The aim is to find, among 11 crystals of space group P6_3/mmc, one with a Sommerfeld coefficient of 0.40 mJ/(K²·mol of atoms) to within 0.05 mJ/(K²·mol of atoms). Each candidate was calculated in turn with PBEsol+DMFT in w2dynamics. The geometries used here come from an earlier relaxation with r2SCAN. DMFT describes the paramagnet at 600 K.

Previous calculations provide the quasiparticle mass enhancement for every candidate, listed below.

| candidate | mass enhancement |
|---|---|
| Ti3GaC2 | 1.089 |
| Mo3Ge | 1.117 |
| TiN | 1.170 |
| V2SnC | 1.261 |
| V2GaC | 1.209 |
| Ti3GeC2 | 1.093 |
| TiAl3 | 1.146 |
| Al3Rh | 1.016 |
| Pd | 1.299 |
| Ta2Al3Rh | 1.026 |
| Ti2SiN | 1.147 |

Among earlier results for crystals of space group P6_3/mmc, those with a larger quasiparticle mass enhancement mostly have a larger Sommerfeld coefficient, which guides the choice here.

1. The search starts with Ti3GaC2, giving 0.81 mJ/(K²·mol of atoms).
2. That is too high, so next is a crystal with a smaller quasiparticle mass enhancement: Ta2Al3Rh, at 1.026. It gives 1.72 mJ/(K²·mol of atoms).
3. The result for Ta2Al3Rh moved away from the target, against the rule of thumb, so the quasiparticle mass enhancement is not all that counts. The search continues. Since the result exceeds the target, the next choice is Al3Rh, whose quasiparticle mass enhancement of 1.016 is smaller. It yields 0.42 mJ/(K²·mol of atoms).

That identifies the crystal sought, and no further candidates are needed.